The task is to find, among 12 crystals that contain platinum, a crystal with a volume per atom of 17.490 Å³, give or take 0.200 Å³. Calculations with PBE, carried out in VASP 6.6.1, are made for one candidate after another. For each candidate, the mean atomic mass is known in advance, as shown in the following table.

```
candidate    structure  mean atomic mass (u)
TiCrPt4       P6_3/mmc                146.70
MnFeNi3Pt3       P-4m2                109.01
Ni5Pt             P2/m                 81.42
Ti2PtMo        Heusler                 96.69
Cr2PtP              C2                 82.51
Al3Pt       Cu3Au type                 69.01
CdAu2Pt2Ge       P-6m2                161.52
Mn3Ni8Pt        P4/mmm                 69.12
PtTe2        CdI2 type                150.09
Co2NiPtAs2       P-62m                 86.91
HfTaZnPt          P4mm                154.97
Pt6SiGe3          C2/m                141.65
```

Since earlier results for crystals that contain platinum show that a higher mean atomic mass mostly goes with a larger volume per atom, the mean atomic mass of each candidate serves as a guide in choosing which one to try.

The first candidate is Al3Pt, and its volume per atom comes out as 15.176 Å³. Since the value lies below the target, we turn to a crystal with a higher mean atomic mass, namely Co2NiPtAs2 with 86.91 u, and obtain 13.306 Å³. Contrary to the rule of thumb, Co2NiPtAs2 takes us further from the target. The mean atomic mass evidently does not decide everything, and we carry on. Because the last value is too low, the next candidate should have a higher mean atomic mass. Pt6SiGe3, at 141.65 u, is chosen and yields 16.247 Å³. Because the last value is too low, the next candidate should have a higher mean atomic mass. HfTaZnPt, at 154.97 u, is chosen and yields 17.387 Å³. Because this result meets the target of 17.490 Å³ within the tolerance, this crystal is the one the search was after.